The target is a volume per atom of 23.77 Å³ for GeS2 (I-42d), with a tolerance of 0.05 Å³. The setting varied is biaxial strain in the (001) plane. Each run is a PBEsol calculation in the unnamed plane-wave code. The choice of setting is limited to -1.5, 0, +1.5 and +3 %.

The search starts at 0 %. The result there is 23.47 Å³. The last result was too low. The choice of the next setting follows from the fact that stretching a crystal usually gives it more volume. That setting is +3 %. It yields 24.10 Å³. The next setting comes from a straight line through the last two runs, which gives about +1.4 %. The nearest available choice is +1.5 %. The run there gives 23.78 Å³. This is within tolerance. The search ends at +1.5 %, with 23.78 Å³, after three runs.